The question here is which of 8 crystals that contain hafnium has a bulk modulus of 128.72 GPa, within 4.00 GPa. We calculate the bulk modulus for one candidate at a time with LDA in GPAW. Here is the volume per atom of each candidate, taken from earlier calculations.

| candidate | structure | volume per atom (Å³) |
|---|---|---|
| Hf3NbC4 | Pm-3m | 11.661 |
| HfO2 | rutile | 12.171 |
| ZrHfGe2 | P4/mmm | 19.071 |
| HfIr | P4/mmm | 16.548 |
| HfNi2 | cubic Laves | 12.879 |
| ZrHfGe2O8 | I-4 | 10.083 |
| HfZnCu2 | Heusler | 13.619 |
| HfInAg2 | Heusler | 17.937 |

For crystals that contain hafnium, earlier results suggest that the volume per atom and the bulk modulus tend to move in opposite directions: a larger volume per atom mostly means a lower bulk modulus. That guides which candidate to try.

1. We start with HfInAg2, which gives 137.96 GPa.
2. Too high, so the next candidate should have a larger volume per atom. We take ZrHfGe2 (19.071 Å³) and get 130.07 GPa.

The result falls inside the tolerance, so this crystal is the one we were after.